Which of 10 crystals that contain titanium has a density of 8.20 g/cm³, within 0.20 g/cm³? We calculate the density one candidate at a time with r2SCAN in the unnamed code.

The candidates and their known mean atomic masses are as follows.

| candidate | mean atomic mass (u) |
|---|---|
| BaTiO3 (cubic perovskite) | 47 |
| TiPt3 (Cu3Au type) | 158 |
| SrTiO3 (cubic perovskite) | 37 |
| PbTiO3 (cubic perovskite) | 61 |
| Ti3AgN (Pm-3m) | 53 |
| BaTiO3 (Cmmm) | 47 |
| TiO2 (I4/m) | 27 |
| CaTiO3 (cubic perovskite) | 27 |
| TiO (WC type) | 32 |
| Ti5Si3 (P6_3/mcm) | 40 |

Among crystals that contain titanium, a higher mean atomic mass has mostly gone with a higher density in earlier results, and the search uses this as a guide. For TiPt3, the first candidate, the result is 17.44 g/cm³. Above target, so we choose a lower mean atomic mass. PbTiO3 (61 u) gives 8.26 g/cm³. This crystal is the one sought, so the search ends after two runs.